The target was a formation energy of -3.230 eV/atom for LaInO3 (Pnma), within 0.050 eV/atom, reached by varying the share of In replaced by Sc. The calculations used PBEsol in Quantum ESPRESSO. Runs were possible only at 0, 25, 50, 75 and 100 %.

At 25 %, the first run gave -2.831 eV/atom.

Too high, but one point did not fix the direction. A second run at 0 % gave -2.569 eV/atom.

The last step went the wrong way, so the next run was at 50 %, on the other side. It gave -3.096 eV/atom.

Since the last step had not gone far enough, the search continued to 75 %, which gave -3.357 eV/atom.

No available setting satisfied the tolerance. The two neighbouring runs, 50 % and 75 %, enclosed -3.230 eV/atom between them. The nearer result belonged to 75 % (-3.357 eV/atom), and linear interpolation indicated about 63 %.

The table below records every run from this study in the order it was carried out.

```
share replaced (%)  formation energy (eV/atom)
25                                      -2.831
0                                       -2.569
50                                      -3.096
75                                      -3.357
```